# Finding the biaxial strain in the (001) plane at which ZnO2 (Pa-3) reaches a chosen minimum direct gap

Using the unnamed code and r2SCAN, we look for the biaxial strain in the (001) plane at which the calculated minimum direct gap of ZnO2 (Pa-3) equals 2.99 eV, allowing a deviation of 0.01 eV. Only -4.5, -3, -1.5 and 0 % are available as settings for the runs, and any answer must be chosen from among them.

A first run at 0 % gives a value of 3.02 eV.

Since the first run already sat at an end of the range and came out too high, the search can only move the other way. -3 % gives 2.94 eV.

Fitting a straight line through the last two runs, we expect the target at about -1.1 %, so the next run is at -1.5 %, the nearest possible setting. It gives 2.99 eV.

This lies within the tolerance of the target, so the search ends here.